The question is at what share of V replaced by Cr the lattice parameter a of V3Si (Pm-3n) reaches 4.695 Å, to within 0.002 Å. It is answered by calculations with PET-OMat-S in UPET 0.3.1. Worth bearing in mind that runs are limited to 0, 4.17, 8.33 and 16.67 %.

At 16.67 % the calculation returns 4.669 Å. Value too low on the first run, at the limit of the range. With only one side left to try, 8.33 % is the obvious next step. It returns 4.686 Å. The last two runs, joined by a straight line, point to roughly 3.9 %. Running at 4.17 %, the nearest available, gives 4.694 Å. This meets the target of 4.695 Å to within the tolerance, and the search ends.